### GaInSeS (Pm): setting the volume per atom by adjusting the share of Ga replaced by Al

To find the share of Ga replaced by Al at which GaInSeS (Pm) has a volume per atom of 25.891 Å³ (within 0.020 Å³), I did a series of MACE-MPA-0+D3(BJ) runs with MACE 0.3.16. Bear in mind that the only settings available for runs are 0, 25, 50, 75 and 100 %.

Starting at 100 %, I obtained 25.670 Å³.
The opening run took the setting at one limit of the range and fell short. Every remaining candidate therefore lay on one side, and 75 % came next, giving 25.718 Å³.
Since the value moved towards the target without reaching it, I carried on in the same direction to 50 %, which gave 25.764 Å³.
That step went the right way but not far enough, so I went further, to 25 %, which gave 25.901 Å³.
That falls within the tolerance, so no further runs were needed.
Exactly 25.891 Å³ would, by interpolation between the runs, correspond to about 26.8 %.